## The pressure that gives TiRu (CsCl type) a chosen volume per atom

Calculations with PBEsol, run in VASP, were used to find the pressure that brings the volume per atom of TiRu (CsCl type) to 14.089 Å³, allowing a deviation of 0.020 Å³. For this question the available runs cover 0, 2, 4 and 6 GPa only.

The opening run is made at 4 GPa and comes out at 13.870 Å³.
So far the result is too low. It is known that pressure lowers the volume per atom, so 2 GPa is the natural next step, and it gives 13.983 Å³.
By a linear estimate from the last two runs, the target should lie near 0.1 GPa. Using the closest available setting, 0 GPa, gives 14.102 Å³.
This meets the target of 14.089 Å³ within the tolerance, and the search is complete.